To find the share of Ga replaced by B at which AlGa3In2As6 (Cm) has a mean nearest-neighbour distance of 2.215 Å within 0.010 Å, runs at several settings are calculated with LDA in GPAW. Calculations are available only at 0, 33.3, 66.7 and 100 %.

The first run, at 100 %, gives 2.176 Å.

The search began at the end of the range of settings, where the result came out too low. This leaves settings on one side only. With 66.7 % the calculation gives 2.222 Å.

The target is reached within the tolerance, and the search finishes here.